This section identifies which of 14 crystals that contain nitrogen has a minimum direct gap of 4.533 eV, within 0.100 eV. The minimum direct gap is calculated for one candidate at a time with rVV10 in Quantum ESPRESSO. Before these calculations, the structures had been relaxed using PBEsol. The following table gives the known mean atomic mass of every candidate.

```
candidate  structure  mean atomic mass (u)
Y4ScInN6       P-6m2                  50.0
Si3N4         P6_3/m                  20.0
YGaN2         Pmc2_1                  46.7
Sc6AlInN8      P-42m                  32.7
ScAl4InN6       P3m1                  29.3
SiGeN2O           Cc                  28.9
Y2ScInN4         R3m                  49.2
YScAl2N4       P-42m                  30.5
Y2GaInN4         R3m                  52.3
YSc3InN5         R3m                  40.9
TaInN2O         C2/m                  68.0
ScAl2BN4       P-42m                  20.7
Y6AlInN8       P-42m                  49.2
ScGaN2          R-3m                  35.7
```

Among crystals that contain nitrogen, a higher mean atomic mass has in earlier results mostly gone together with a smaller minimum direct gap, and the selection follows this relation. SiGeN2O is taken first and gives 3.715 eV. Since the result is too low, Si3N4 is chosen next for its lower mean atomic mass (20.0 u). Its calculation yields 4.599 eV. This crystal thus meets the target of 4.533 eV within the tolerance and ends the search after two runs.